Search over biaxial strain in the (0001) plane for a specified density of NaCrSe2 (R-3m)

We require the biaxial strain in the (0001) plane that brings the density of NaCrSe2 (R-3m) to 4.68 g/cm³ (tolerance 0.01 g/cm³). Runs were made with VASP at the r2SCAN level. Only the settings 0, +1, +2 and +3 % are available for calculation.

At +1 % the result is 4.62 g/cm³. The result stands too low, and stretching a crystal usually lowers its density. On that basis 0 % is chosen next and gives 4.68 g/cm³. That is close enough to the target, and the search stops at this point.